We searched for the pressure that brought the mean nearest-neighbour distance of CoNi7Si4 (P-3m1) to 2.2871 Å, within 0.0030 Å, using PBE calculations in VASP. Only the settings 0, 5, 10, 15 and 20 GPa were accessible to the calculations.

We started at 0 GPa, which gave 2.3340 Å. The value at that point was too high. Since pressure usually brings the atoms closer together, the next run used 5 GPa, which gave 2.3161 Å. Drawing a straight line through the last two results gave about 13.1 GPa for the target. The run at 15 GPa, the nearest possible setting, gave 2.2856 Å. The value fell within the tolerance around the target of 2.2871 Å, which ended the search.